In this exercise, the share of Zn replaced by Mg is varied until the mean nearest-neighbour distance of ZnSe (zinc blende) equals 2.599 Å within 0.006 Å. The values are calculated with PBE using VASP. Runs may be carried out at 0, 25, 50, 75 and 100 %, and at no other settings.

At 25 %, the initial run gives 2.503 Å. The value falls short of the target, but one run does not tell us which way to proceed. We therefore try 50 %, which gives 2.521 Å. The change was in the right sense but too small. The next run is therefore made further on, at 75 %, and gives 2.538 Å. Since the last step moved toward the target without reaching it, we continue to 100 %, where the result is 2.595 Å. This lies within the tolerance of the target, and the search ends here after four runs.